Task: find the biaxial strain in the (010) plane at which the Fermi velocity of Zr2CoAg (Amm2) reaches 2.19 ×10⁵ m/s within 0.01 ×10⁵ m/s, using PBE calculations in VASP. The calculations can be run at -1.5, -1, -0.5 and 0 % and at no other setting.

A first run at 0 % yields 2.13 ×10⁵ m/s. With the extreme setting the value is too low, which leaves settings on one side only. -0.5 % comes next and gives 2.16 ×10⁵ m/s. Drawing a straight line through the last two results gives roughly -1.00 %. The closest setting, -1 %, yields 2.19 ×10⁵ m/s. This lies within the tolerance. Done after three runs.

Here are the runs in the order they were carried out.

| strain (%) | mean Fermi velocity (×10⁵ m/s) |
|---|---|
| 0 | 2.13 |
| -0.5 | 2.16 |
| -1 | 2.19 |